**The share of Ga replaced by In at which Al2Ga3P5 (Cm) reaches the mean nearest-neighbour distance I was after**

At which share of Ga replaced by In does the mean nearest-neighbour distance of Al2Ga3P5 (Cm) come to 2.39 Å, within 0.01 Å? I tried to answer this with PBEsol calculations in VASP 6.6.1. I could only run the calculations at 0, 33.3, 66.7, 83.3 and 100 %, so the answer has to come from those settings.

I began with 0 %, which gives 2.36 Å.

Because I had started at an extreme setting and fallen short, there was only one direction left to go. I moved to 66.7 % and obtained 2.39 Å.

This falls within the tolerance, and I stopped there.